# Tuning the volume per atom of LaAlO3 (cubic perovskite) by biaxial strain in the (001) plane

Using UPET with PET-OMat-S, runs at several values of the biaxial strain in the (001) plane are made until the volume per atom of LaAlO3 (cubic perovskite) is within 0.02 Å³ of 11.34 Å³. Runs are available only at the following settings: -1, 0, +1 and +2 %.

A first run at 0 % yields 11.06 Å³. At this point the value is too low. We know that stretching a crystal usually gives it more volume. Following that, the next choice is +2 %, and the result is 11.34 Å³. That is within the tolerance, so the search ends here.